In this part we want to find which of 9 crystals that contain arsenic has an estimated Vickers hardness of 4.0 GPa, within 0.3 GPa. The estimated Vickers hardness is calculated for one candidate at a time with PET-MAD-S 1.6+D3(BJ) in UPET. Earlier calculations give us the bulk modulus of each candidate, listed in the following table.

| candidate | structure | bulk modulus (GPa) |
|---|---|---|
| Ga4AsP3 | Pm | 77.9 |
| Ga6As5P | P3m1 | 68.6 |
| Al2B3As3P2 | Cm | 104.1 |
| Al2B3As4P | Cm | 101.7 |
| In3As2P | I-4m2 | 60.5 |
| Al4GaAsP4 | R3m | 79.4 |
| AlIn2AsP2 | Cm | 68.1 |
| Ga4SbAs3 | Amm2 | 61.6 |
| AlGaIn4As6 | Cm | 60.6 |

Earlier results for crystals that contain arsenic show that those with a higher bulk modulus mostly have a higher estimated Vickers hardness. We used this to guide which candidate to try. We started with Al2B3As3P2, which gives 11.5 GPa. Since this is too high, the next candidate should have a lower bulk modulus. We chose In3As2P (60.5 GPa) and got 3.9 GPa. That is close enough, so this is the one.